Finding the biaxial strain in the (010) plane at which Fe2Co3Ni6Pt (Pm) reaches a chosen strain normal to the plane

At what biaxial strain in the (010) plane does the strain normal to the plane of Fe2Co3Ni6Pt (Pm) come to −1.285 %, within 0.300 %? Calculations with SevenNet-0 in SevenNet will settle this. We should keep in mind that runs can only be made at the following settings: -2, -1, +1 and +2 %.

Starting at +2 %, we find −2.929 %.

The value so far is too low. Since a crystal that is stretched in a plane usually gets thinner across it, the next setting should lie on the side this indicates, and so we take −1 %, which gives 1.455 %.

The straight line through the two most recent results crosses the target close to +0.9 %. So we run at +1 %, the nearest setting, and get −1.447 %.

That meets the tolerance, and we can stop after three runs.